Which of 13 iridium-doped crystals that contain cobalt has a change in volume per atom of 1.27 %, within 0.03 %? The change in volume per atom is calculated with PBEsol in the unnamed plane-wave code, one candidate at a time. The distance to the site's neighbours of every candidate is known from previous calculations. Here they are.

```
candidate  crystal structure                      defect  mean distance to neighbours (Å)
TaCo2            cubic Laves  Ir-doped, cell of 24 atoms                           2.4302
Co3Ru2Si5             P4/mmm  Ir-doped, cell of 40 atoms                           2.6385
TiAlCo2              Heusler  Ir-doped, cell of 32 atoms                           2.5554
TiCo3             Cu3Au type  Ir-doped, cell of 32 atoms                           2.5488
La2MgCoO6                R-3  Ir-doped, cell of 40 atoms                           1.9439
GaFeCo2              Heusler  Ir-doped, cell of 32 atoms                           2.5156
CoSi2               fluorite  Ir-doped, cell of 24 atoms                           2.4258
AlCo2Si2               P-3m1  Ir-doped, cell of 45 atoms                           2.5327
Hf4Co7Ge6              Im-3m  Ir-doped, cell of 34 atoms                           2.5264
MnAlCo2              Heusler  Ir-doped, cell of 32 atoms                           2.5080
NbAlCo2              Heusler  Ir-doped, cell of 32 atoms                           2.6163
MnCoGe2               P6/mmm  Ir-doped, cell of 36 atoms                           2.5459
GaCo               CsCl type  Ir-doped, cell of 32 atoms                           2.5336
```

Past calculations on iridium-doped crystals that contain cobalt point to a trend. A larger distance to the site's neighbours mostly comes with a smaller change in volume per atom. This guides the choice of candidates.

Starting with Ir-doped TiCo3, we get 1.38 %.

The result is too high. The next pick is Ir-doped NbAlCo2, with a larger distance to the site's neighbours of 2.6163 Å. It returns 1.29 %.

It lies within the tolerance, so this is the crystal that was sought. The search took two runs.